**Locating the biaxial strain in the (001) plane that yields a desired density for Sr2Sb2S3O2 (C2/m)**

This section locates the biaxial strain in the (001) plane at which the calculated density of Sr2Sb2S3O2 (C2/m) equals 4.61 g/cm³, within 0.02 g/cm³. All runs use r2SCAN+rVV10 in the unnamed code. Calculations are available only at -2.4, -1.2, 0, +1.2 and +2.4 %.

The search begins at 0 %, with a result of 4.68 g/cm³. The value obtained so far is too high. It is known that stretching a crystal usually lowers its density, so the search moves to +2.4 % and obtains 4.52 g/cm³. Drawing a straight line through the last two results points to about +1.0 %. The run at +1.2 %, closest to this, gives 4.60 g/cm³. The result is close enough to the target of 4.61 g/cm³, so no further runs are needed.

Below, the runs appear in the order in which they were made.

| strain (%) | density (g/cm³) |
|---|---|
| 0 | 4.68 |
| 2.4 | 4.52 |
| 1.2 | 4.60 |